To find the strain along [1-100] under uniaxial stress at which Fe3Sn (P6_3/mmc) had a volume per atom of 13.21 Å³, within 0.01 Å³, a series of PBEsol calculations was run in the unnamed code. Only the settings -0.5, 0, +0.5 and +1 % were available for the runs.

Starting at 0 %, the first result was 13.19 Å³. The result up to this point had been too low. As stretching a crystal usually gives it more volume, +0.5 % lay on the side that should correct this, and it gave 13.21 Å³. This met the target within the tolerance, which concluded the search.